Calculations with PET-OMAD-S, performed in UPET 0.3.1, are used to determine the share of K replaced by Cs at which KCl (rock salt) attains a Debye temperature of 134 K, within 5 K. Runs are restricted to the settings 0, 25, 75 and 100 %.

A first calculation at 25 % gives a value of 195 K.
The result exceeds the target, but one run does not indicate the direction of change. A second run at 0 % gives 233 K.
The straight line through the two most recent points crosses the target at about 65 %. A run at 75 %, the nearest available setting, gives 146 K.
The direction was correct, though the step was too small. At 100 %, further along, the result is 134 K.
As this is within the tolerance of the target value, no further runs were made. The search required four runs.